Which of 14 crystals that contain selenium has a minimum direct gap of 1.289 eV, within 0.060 eV? We calculate the minimum direct gap with PBEsol in Quantum ESPRESSO 7.5, one candidate at a time.

Earlier calculations give the formation energy of each candidate, as the following table lists.

<table>
<tr><th>candidate</th><th>structure</th><th>formation energy (eV/atom)</th></tr>
<tr><td>CsAlSe2</td><td>Fd-3m</td><td>-0.81</td></tr>
<tr><td>Mg5Te3Se2</td><td>I-4m2</td><td>-0.96</td></tr>
<tr><td>TiAg4Se2S2</td><td>P-42_1m</td><td>-0.43</td></tr>
<tr><td>Ba2Hf7Se16</td><td>R-3</td><td>-1.38</td></tr>
<tr><td>LaScSe3</td><td>P3m1</td><td>-1.70</td></tr>
<tr><td>Cd4Te3Se</td><td>Pmm2</td><td>-0.41</td></tr>
<tr><td>AlCuSeS</td><td>Cc</td><td>-0.71</td></tr>
<tr><td>ZnCd4Se3S2</td><td>Imm2</td><td>-0.61</td></tr>
<tr><td>ZnCd3Se4</td><td>Cm</td><td>-0.57</td></tr>
<tr><td>Ge4SnTe4Se</td><td>Cm</td><td>-0.15</td></tr>
<tr><td>Mg4CdSe3S2</td><td>I-4m2</td><td>-1.15</td></tr>
<tr><td>Cd6Te5Se</td><td>Cm</td><td>-0.39</td></tr>
<tr><td>Zn2SeS</td><td>Cm</td><td>-0.73</td></tr>
<tr><td>AlBiSe3</td><td>R3c</td><td>-0.52</td></tr>
</table>

The choice of the next candidate follows a trend seen in earlier results for crystals that contain selenium: a higher formation energy mostly comes with a smaller minimum direct gap. A first calculation, for CsAlSe2, returns 0.540 eV. Too low a value calls for a lower formation energy. With -1.38 eV/atom, Ba2Hf7Se16 fits, and its calculation yields 1.312 eV. This is the crystal the search looks for, and the search ends after two runs.